A bulk modulus of 50 GPa, to within 1 GPa, is sought among 12 crystals of space group P3m1 that contain antimony. Each candidate in turn is calculated with r2SCAN in GPAW 26.7.0. Values of the volume per atom for all candidates, obtained in earlier calculations, are collected in the table below.

```json
[
  {"candidate": "AlInSbAs", "volume per atom (Å³)": 28.773},
  {"candidate": "Al2SbAs", "volume per atom (Å³)": 26.092},
  {"candidate": "AlIn2Sb3", "volume per atom (Å³)": 33.045},
  {"candidate": "NaLi5Sb2", "volume per atom (Å³)": 21.442},
  {"candidate": "Ga3SbP2", "volume per atom (Å³)": 23.104},
  {"candidate": "Ga3InSb3As", "volume per atom (Å³)": 28.736},
  {"candidate": "InAlSb2", "volume per atom (Å³)": 32.008},
  {"candidate": "Ga3SbAs2", "volume per atom (Å³)": 24.813},
  {"candidate": "AlGa2SbP2", "volume per atom (Å³)": 23.154},
  {"candidate": "In3SbP2", "volume per atom (Å³)": 28.563},
  {"candidate": "AlGa2SbAs2", "volume per atom (Å³)": 24.977},
  {"candidate": "Al3SbP2", "volume per atom (Å³)": 23.273}
]
```

In earlier results for crystals of space group P3m1 that contain antimony, a lower bulk modulus was mostly found where the volume per atom was larger. This relation, limited to crystals of space group P3m1 that contain antimony, is used to select candidates.

Beginning with AlGa2SbAs2, the result is 67 GPa. Since the result exceeds the target, AlInSbAs is chosen next for its larger volume per atom of 28.773 Å³. Its value is 56 GPa. The last two results, taken on a straight line, point to a volume per atom of about 30.844 Å³. Of those still untried, InAlSb2 (32.008 Å³) lies closest, and it gives 49 GPa. The crystal sought has therefore been found, after three runs.